At which biaxial strain in the (0001) plane does the density of RbBe2BO3F2 (R32) reach 2.99 g/cm³, within 0.01 g/cm³? We answer this with PET-OMat-S+D3(BJ) calculations in UPET. Keep in mind that runs can be done at -3.6, -2.4, -1.2 and 0 % and nowhere in between.

Start with 0 %: the result is 2.92 g/cm³. The value is too low. Since stretching a crystal usually lowers its density, the next setting to try is -1.2 %, which gives 2.95 g/cm³. From the last two runs, a linear estimate puts the target at about -2.8 %. At -2.4 %, the nearest available setting, the result is 2.98 g/cm³. The result is within the tolerance, so no more runs are needed. The search took three runs.